This section determines the share of Se replaced by S at which the lattice parameter b of Ge2SnPbSe4 (Pm) reaches 4.0717 Å, within 0.0040 Å. The question is answered by calculations with rVV10 in the unnamed code. Results can be obtained at 0, 25, 50, 87.5 and 100 %, and at no other settings.

A first calculation is carried out at 50 % and returns 4.0639 Å. The value falls short of the target, but one run gives no indication of the direction to take. A second run at 87.5 % gives 3.9580 Å. The value moved away from the target. The direction is therefore reversed, and a run at 25 % produces 4.0731 Å. The result is therefore close enough to the target of 4.0717 Å, and the search ends after three runs.